Which of these 8 crystals of space group C2 that contain phosphorus reaches a Debye temperature of 288.02 K, to within 5.00 K? To find out, we run r2SCAN calculations in the unnamed code, one crystal after another.

For reference, the candidates and their mean nearest-neighbour distances from earlier calculations are:

```json
[
  {"candidate": "Ga4Cu2P2Se3S", "mean nearest-neighbour distance (Å)": 2.34},
  {"candidate": "Zn3SiGe2P6", "mean nearest-neighbour distance (Å)": 2.31},
  {"candidate": "Ga6Sb2AsP3", "mean nearest-neighbour distance (Å)": 2.44},
  {"candidate": "Ga6SbAs2P3", "mean nearest-neighbour distance (Å)": 2.41},
  {"candidate": "Zn2Ge2Sb3P", "mean nearest-neighbour distance (Å)": 2.47},
  {"candidate": "Zn3Si2GeP6", "mean nearest-neighbour distance (Å)": 2.30},
  {"candidate": "Ga4Cu2P2SeS3", "mean nearest-neighbour distance (Å)": 2.32},
  {"candidate": "Zn2Ge2SbP3", "mean nearest-neighbour distance (Å)": 2.38}
]
```

The search draws on a trend seen in earlier results for crystals of space group C2 that contain phosphorus: a larger mean nearest-neighbour distance mostly comes with a lower Debye temperature.

To begin, we calculate Ga6SbAs2P3 and obtain 373.62 K.

Too high, so we pick a candidate with a larger mean nearest-neighbour distance. Zn2Ge2Sb3P has 2.47 Å and gives 289.08 K.

This is the crystal we were looking for, and the search ends here.